Question: at which share of Ga replaced by Al does the maximum zone-centre vibration frequency of BeGa2O4 (P2_1/m) reach 860.05 cm⁻¹, within 4.00 cm⁻¹? Answered by calculations with MACE-MPA-0 in MACE 0.3.16. Available settings for the runs: 0, 25, 50, 75 and 100 %. No other values can be run.

The first calculation, at 0 %, yields 800.69 cm⁻¹. The starting setting was the end of the available range, and its value was too low. The search can move in one direction only. Next: 50 %, giving 834.48 cm⁻¹. Same direction, further: run at 100 %, giving 874.29 cm⁻¹. A linear estimate gives about 82 %. Run at 75 %, nearest possible: 857.40 cm⁻¹. That meets the target 860.05 cm⁻¹ within tolerance. Search stopped after four runs.

The table gives every run in order of execution.

| share replaced (%) | max. vibration at Γ (cm⁻¹) |
|---|---|
| 0 | 800.69 |
| 50 | 834.48 |
| 100 | 874.29 |
| 75 | 857.40 |